### Finding the strain along [0001] under uniaxial stress that gives B5As2P3 (R3m) its desired uniaxial stress

The aim here is to find the strain along [0001] under uniaxial stress at which B5As2P3 (R3m) attains a uniaxial stress of 5.81 GPa, to within 1.00 GPa. The answer comes from calculations with PBEsol, run in Quantum ESPRESSO. Calculations are available only at the following settings: -3, -1.5, +1.5 and +3 %.

The first run, at -1.5 %, gives -5.83 GPa.

It is well established that more stretching needs more tensile stress. As the current result was too low, the setting +3 % was the sensible next choice, and it returned 10.54 GPa.

A straight line through the previous two results meets the target at approximately +1.7 %. Running at the nearest available setting, +1.5 %, gives 5.47 GPa.

This meets the target within the tolerance, and three runs were needed in all.

Taken together, the runs described above are set out in the table that follows, in chronological order.

\begin{tabular}{lr}
\hline
strain (\%) & uniaxial stress (GPa) \\
\hline
-1.5 & -5.83 \\
3 & 10.54 \\
1.5 & 5.47 \\
\hline
\end{tabular}